Among 11 crystals of space group Cmmm, we look for a volume per atom of 13.29 Å³, within 0.30 Å³. Calculations with PBEsol in VASP 6.6.1 handle one candidate at a time.

Before any calculation, the mean atomic mass of every candidate is at hand:

| candidate | mean atomic mass (u) |
|---|---|
| CoAg | 83.40 |
| IrW | 188.03 |
| ZnCdF4 | 42.30 |
| V4AlGaB4 | 34.37 |
| BaCd3O4 | 67.32 |
| Zr2InNiAu | 110.59 |
| TaInO4 | 59.96 |
| CrNiF4 | 31.11 |
| HfTiO4 | 48.39 |
| TiSi | 37.98 |
| CaCoF4 | 29.17 |

Past calculations on crystals of space group Cmmm point to a trend. A higher mean atomic mass mostly comes with a larger volume per atom. This guides the choice of candidates.

The search opens with IrW. Its volume per atom is 14.92 Å³. This is above the target. A candidate with a lower mean atomic mass should help, and CoAg has one, at 83.40 u. Its result is 13.86 Å³. The result is too high. The next pick is BaCd3O4, with a lower mean atomic mass of 67.32 u. It returns 17.67 Å³. The result for BaCd3O4 moved away from the target, against the rule of thumb. So the mean atomic mass is not all that counts. The search goes on. To bring the value down, the next pick had a lower mean atomic mass. It was CaCoF4, whose mean atomic mass was 29.17 u, and the result was 13.45 Å³. That makes this crystal the answer. It took four runs to find it.